The task is to find a crystal with a shear modulus of 56.0 GPa, within 1.0 GPa, among 10 crystals of space group Amm2. The shear modulus of each candidate is computed separately with EAM in LAMMPS.

Earlier calculations give the following values of mean nearest-neighbour distance for the candidates.

```json
[
  {"candidate": "AgAu2Pd2Pt", "mean nearest-neighbour distance (Å)": 2.776},
  {"candidate": "Fe3CoNiPd", "mean nearest-neighbour distance (Å)": 2.538},
  {"candidate": "Fe2Ni2Pd3Pt", "mean nearest-neighbour distance (Å)": 2.603},
  {"candidate": "Fe3CoCuPd", "mean nearest-neighbour distance (Å)": 2.553},
  {"candidate": "Fe6CoPt", "mean nearest-neighbour distance (Å)": 2.446},
  {"candidate": "AgAu2Pd3", "mean nearest-neighbour distance (Å)": 2.795},
  {"candidate": "Fe9NiPdPt", "mean nearest-neighbour distance (Å)": 2.542},
  {"candidate": "Fe6CoNi", "mean nearest-neighbour distance (Å)": 2.461},
  {"candidate": "Fe3Co4Ni", "mean nearest-neighbour distance (Å)": 2.506},
  {"candidate": "Co9Cu", "mean nearest-neighbour distance (Å)": 2.498}
]
```

For crystals of space group Amm2, earlier results indicate that the shear modulus is mostly lower where the mean nearest-neighbour distance is larger. The choice of candidates follows this trend.

For Fe3CoCuPd, the first candidate, the calculation gives 41.2 GPa. This is too low, so a crystal with a smaller mean nearest-neighbour distance is tried next: Fe6CoPt, whose mean nearest-neighbour distance is 2.446 Å. It gives 85.1 GPa. Drawing a straight line through the last two points gives a target mean nearest-neighbour distance of about 2.517 Å. The candidate closest to this is Fe3Co4Ni, with 2.506 Å. It yields 48.9 GPa. Linear estimate from the last two points: a mean nearest-neighbour distance of about 2.494 Å. The closest remaining candidate is Co9Cu, at 2.498 Å, which gives 66.0 GPa. The search stops here after four runs. The rule and the data collected up to this point place the mean nearest-neighbour distance of the wanted crystal between 2.498 Å and 2.506 Å, and none of the remaining candidates falls in that range. Of all results, Fe3Co4Ni's value of 48.9 GPa came closest.